The shear strain between [11-20] and [1-100] at which TaB2 (P6/mmm) attains a given maximum zone-centre phonon frequency without LO shift

The task is to find the shear strain between [11-20] and [1-100] that brings the maximum zone-centre phonon frequency without LO shift of TaB2 (P6/mmm) to 841 cm⁻¹, within 2 cm⁻¹, with PET-MAD-S 1.6 calculations in UPET. Calculations are available only at 0, +1.12, +2.25 and +3.38 %.

The first run, at 0 %, gives 829 cm⁻¹. The value from the first run, made at an extreme setting, lies below the target. With the search thus confined to one side, +1.12 % follows and gives 842 cm⁻¹. This meets the target: at +1.12 % the value is 842 cm⁻¹, after two runs in all. An interpolation between the runs places exactly 841 cm⁻¹ at about +1.03 %.